I want the biaxial strain in the (001) plane at which the in-plane stress of Nb2W2TeSe7 (Pm) reaches 3.0 GPa, within 0.6 GPa. I calculate it with r2SCAN+D3(BJ) in VASP. My choice is limited to -3, -1.5, +1.5 and +3 %.

The first run, at -1.5 %, gives -3.2 GPa.
The value so far is too low. Since more stretching needs more tensile stress, I moved to +3 %, which gave 5.5 GPa.
From a straight line through the last two runs: about +1.7 %. Next run at +1.5 %, the closest I can use. Result: 2.8 GPa.
This is close enough to 3.0 GPa. The search ends after three runs.